We look for a crystal among 14 films that contain phosphorus with an ionisation energy of 6.140 eV. A deviation of up to 0.060 eV is accepted. Each candidate is calculated separately with GPAW at the PBE0@PBE level. Before these calculations, all structures had been relaxed with PBE.

Earlier calculations give the band gap of each candidate. The table below lists them.

```
candidate,crystal structure,film,band gap (eV)
Al4SbAs2P(11-20),–,"8 Å, Sb at the surface",2.22
BaMg2P2(11-20),P-3m1,8.8 Å,2.85
AlGa3BP5(100),–,"9 Å, B at the surface",2.20
Ga3SbAsP(010),Cm,8.2 Å,2.32
ZnP2O6(001),C2/c,9.5 Å,5.17
AlIn2As2P(010),Cm,8.4 Å,2.55
Mg2PBr(11-20),R3m,8.5 Å,2.63
K3P(0001),P6_3/mmc,15.2 Å,1.39
Al2SbP(11-20),R3m,4.1 Å,3.22
SrZnPF(100),P4/nmm,6.1 Å,2.21
AlIn2AsP2(11-20),P3m1,4.2 Å,3.25
AlGa2InP4(010),Cm,7.9 Å,2.73
GaP(110),zinc blende,9.7 Å,2.33
Al4GaAs2P3(100),Imm2,7.9 Å,2.66
```

Among films that contain phosphorus, a larger band gap mostly goes with a higher ionisation energy. This comes from earlier results. It helps us pick the next candidate. The search begins with Al4GaAs2P3(100), which gives 6.311 eV. The result is above the target. The next candidate should have a smaller band gap. We take Mg2PBr(11-20), whose band gap is 2.63 eV, and get 6.109 eV. The result is close enough to the target. So this crystal is the one we wanted.